The task is to find, among 11 crystals of two elements, one with a minimum direct gap of 3.416 eV ± 0.200 eV. Candidates are calculated one by one with rVV10 in Quantum ESPRESSO.

The mean atomic mass of each candidate is already known:

| candidate | mean atomic mass (u) |
|---|---|
| GeTe (Pnma) | 100 |
| MoS2 (R3m) | 53 |
| Se2C (rutile) | 57 |
| GaP (R-3m) | 50 |
| MgCl2 (CdI2 type) | 32 |
| SiC (P6_3mc) | 20 |
| PbTe (rock salt) | 167 |
| BeCl2 (Ibam) | 27 |
| ZnSe (wurtzite) | 72 |
| GeS2 (P4_2/nmc) | 46 |
| PbCl2 (P6_3mc) | 93 |

Earlier results for crystals of two elements show that a higher mean atomic mass mostly goes with a smaller minimum direct gap. This guides the choice among the candidates.

The first candidate is PbTe. Its minimum direct gap comes out at 0.754 eV. The value is too low. So the next pick is GeTe, whose mean atomic mass is lower, at 100 u. It gives 0.666 eV. This is a step away from the target, contrary to the rule of thumb. The mean atomic mass of GeTe did not predict it well. The search continues. We are too low. A crystal with a lower mean atomic mass should help. GeS2 has 46 u and gives 0.927 eV. The result is below the target, so a crystal with a lower mean atomic mass comes next. This is SiC, with 20 u. Its result is 3.295 eV. This crystal matches the target. The search ends after four runs.